**How biaxial strain in the (001) plane controls the minimum direct gap of MgO (rock salt)**

For MgO (rock salt), the minimum direct gap depends on biaxial strain in the (001) plane. Which value gives 6.59 eV, within 0.03 eV? G0W0@PBE calculations in ABINIT decide. Structure relaxation was done separately, with PBE. The choice of settings is fixed. Calculations can be done at -1.6, -0.8, 0, +0.8 and +1.6 %, and at no other values.

We start at 0 %. The result is 6.90 eV. Too high, then. With one run, the direction is not yet clear. We try +0.8 % next and get 6.75 eV. The linear estimate from the last two runs is +1.65 %. Nearest to that is +1.6 %, which gives 6.61 eV. It meets the tolerance. In total the search took three runs.

Below, the same runs are shown as a table, from first to last.

```
strain (%)	minimum direct gap (eV)
0	6.90
0.8	6.75
1.6	6.61
```